Searching among crystals that contain tin for a target maximum zone-centre phonon frequency without LO shift

Which of 16 crystals that contain tin has a maximum zone-centre phonon frequency without LO shift of 816 cm⁻¹, within 30 cm⁻¹? To answer this, candidates are calculated one after another with SevenNet-0 in SevenNet.

The table below lists the mean nearest-neighbour distance of every candidate, taken from earlier calculations.

| candidate | mean nearest-neighbour distance (Å) |
|---|---|
| Mg2SiSnAs4 (I-4) | 2.487 |
| Ca2ZrSnO6 (P4/mmm) | 2.212 |
| Si5Ge2SnC4 (P3m1) | 1.987 |
| SrSn2PbO6 (I-42m) | 2.195 |
| CuAg11Sn4 (Pm) | 2.935 |
| HfSnO3 (cubic perovskite) | 2.244 |
| WSnO5 (Amm2) | 1.925 |
| AgSnN (P6_3mc) | 2.384 |
| MgSn3 (Cmmm) | 3.297 |
| SiGe2SnO8 (Pmmm) | 1.881 |
| CdSn2Pb3Te6 (Cmmm) | 3.142 |
| ZnCdSnO4 (Imma) | 2.088 |
| MnSnBi2O6 (Cm) | 2.074 |
| HfSnPb2O6 (R3m) | 2.140 |
| Li2ZnSnS4 (I-4) | 2.393 |
| La2FeMoSn2 (P-4m2) | 2.891 |

Among crystals that contain tin, a larger mean nearest-neighbour distance has mostly come with a lower maximum zone-centre phonon frequency without LO shift in earlier results. The search used this to decide which candidate to try.

The first candidate is CuAg11Sn4, and its maximum zone-centre phonon frequency without LO shift comes out as 140 cm⁻¹.

Too low, so a crystal with a smaller mean nearest-neighbour distance is tried: SiGe2SnO8, at 1.881 Å, which gives 866 cm⁻¹.

From a straight line through the last two results, the target should lie at a mean nearest-neighbour distance of about 1.954 Å. WSnO5, at 1.925 Å, is the nearest of those left and gives 851 cm⁻¹.

This is too high, so a crystal with a larger mean nearest-neighbour distance is next: Si5Ge2SnC4, whose mean nearest-neighbour distance is 1.987 Å. It gives 845 cm⁻¹.

This crystal meets the target within the tolerance, which ended the search after four runs.